Finding the pressure that gives CuO2 (Cmcm) the wanted volume per atom

I want to know at what pressure the volume per atom of CuO2 (Cmcm) comes to 8.549 Å³, within 0.050 Å³, and I determine this from r2SCAN+D3(BJ) calculations run in VASP. The settings open to me are 0, 5, 10 and 20 GPa. Nothing in between can be run.

My first setting was 0 GPa, which gives 9.073 Å³. It is known that pressure lowers the volume per atom. The value I have is too high, so I stepped to 10 GPa on the appropriate side and obtained 8.555 Å³. This is close enough to the target of 8.549 Å³, and the search ends after two runs.